### The transverse speed of sound of Si (diamond) as a function of share of Si replaced by C

Calculations with PBEsol, done in VASP 6.6.1, are used to find the share of Si replaced by C at which the transverse speed of sound of Si (diamond) comes to 10.1 km/s, within a tolerance of 0.3 km/s. For reference, the available settings are 0, 62.5, 87.5 and 100 %, and no others.

The search starts at 100 %, with a result of 12.2 km/s. A value above the target at the outermost setting leaves settings on one side only. The next, 87.5 %, yields 10.0 km/s. With this, the target of 10.1 km/s is reached within the tolerance, and no further runs are needed.